Target transverse strain of Ti2TaCrC4 (Cmmm): scan in strain along [001] under uniaxial stress

Target: transverse strain of Ti2TaCrC4 (Cmmm) equal to 0.3 % (tolerance 0.1 %). Varied: strain along [001] under uniaxial stress. Method: MACE-MPA-0, MACE 0.3.16. Calculations are available only at -2, -1, +1 and +2 %.

A first calculation at +2 % gives −0.5 %. The current value is too low. Since a crystal that is stretched in one direction usually shrinks across it, the next setting is −1 %, which gives 0.2 %. This is within the tolerance, and the search ends.